We want to find the share of Ga replaced by In at which the density of GaN (zinc blende) reaches 6.73 g/cm³, within 0.04 g/cm³. To answer this, we run PET-MAD-S 1.6 calculations in UPET. Calculations can be run only at the settings 0, 25, 50, 75 and 100 %.

A first run at 100 % gives a value of 6.86 g/cm³.

Too high at the first, end-of-range setting. That leaves settings on one side only. The next, 50 %, gives 6.60 g/cm³.

Fitting a straight line to the last two points, we expect the target at roughly 75 %. The closest available choice, 75 %, yields 6.76 g/cm³.

That lies close enough to the target of 6.73 g/cm³, and the search is complete after three runs.